Find the pressure for which the density of GaAs (zinc blende) is 5.40 g/cm³, to within 0.02 g/cm³. The density comes from PBEsol calculations in Quantum ESPRESSO. The available settings are 0, 1.5, 3 and 6 GPa. There are no runs at any other setting.

The first run is at 0 GPa and gives 5.29 g/cm³. Current value: too low. The physics says that pressure raises the density, so the next setting is 3 GPa, and it yields 5.50 g/cm³. On a straight line through the last two results, the target sits at about 1.6 GPa. At 1.5 GPa, the nearest setting, we get 5.40 g/cm³. That is within the tolerance, so the search stops here.